Runs with r2SCAN+D3(BJ)+SOC in the unnamed plane-wave code are made on 12 crystals that contain tantalum, one candidate at a time, to find one with a density of 12.84 g/cm³ to within 0.30 g/cm³. Each candidate's mean atomic mass is already on hand and is given in the table below.

| candidate | mean atomic mass (u) |
|---|---|
| Ta5NbC3 (P31m) | 115 |
| Ca2LaTaO6 (C2/m) | 50 |
| Ta7NbN8 (P-6m2) | 92 |
| Ta3WC4 (Pm-3m) | 97 |
| Ta2Mo3 (I4/mmm) | 130 |
| TaNb7N8 (P-6m2) | 59 |
| Ta3NbC4 (Pm-3m) | 85 |
| TaV2 (cubic Laves) | 94 |
| Ta2C (R-3m) | 125 |
| Ba2LaTaO6 (C2/m) | 69 |
| Ti3Ta3SiGe2 (P-62m) | 96 |
| Ta5Nb3N8 (Amm2) | 81 |

As a guide: in earlier results for crystals that contain tantalum, a higher mean atomic mass usually came with a higher density.

Starting with TaNb7N8: 9.30 g/cm³. The value falls short, so we pick Ta7NbN8, with a higher mean atomic mass of 92 u. Result: 14.55 g/cm³. By a linear estimate the target sits at a mean atomic mass of about 81 u, so the next candidate is Ta5Nb3N8, with 81 u, the nearest of those left. Result: 12.80 g/cm³. That is the one. Three runs in all.